The task is to find which of 13 crystals of two elements has a bulk modulus of 59.54 GPa, to within 6.00 GPa. We work through the candidates one by one. The calculations use PET-OMAD-S in UPET 0.3.1.

For each candidate, the volume per atom is already known from earlier calculations. The table shows these values.

```
candidate	structure	volume per atom (Å³)
CsCl	CsCl type	33.54
Si7Ge3	R3m	20.77
ZnSe	rock salt	18.31
ZrHf3	Imm2	21.89
SnO2	I4_1/amd	13.72
CuRh	P4/mmm	12.54
ZnS	wurtzite	19.23
YIn3	Cu3Au type	23.75
BaO2	I4/mmm	16.19
NbW4	R-3m	16.03
AgAu6	C2/m	16.89
LaHg2	P6/mmm	25.12
V3Mo	Fm-3m	13.47
```

I used a trend from earlier results for crystals of two elements. In these, a larger volume per atom mostly comes with a lower bulk modulus.

Our first candidate is SnO2, with a calculated bulk modulus of 151.12 GPa. The value is too high, so the next crystal needs a larger volume per atom. We try Si7Ge3 (20.77 Å³) and get 80.79 GPa. From the last two results, a straight line suggests a volume per atom near 22.90 Å³. We take YIn3, whose volume per atom is 23.75 Å³. The result is 59.86 GPa. That matches the target of 59.54 GPa within the tolerance. The search ends with this crystal.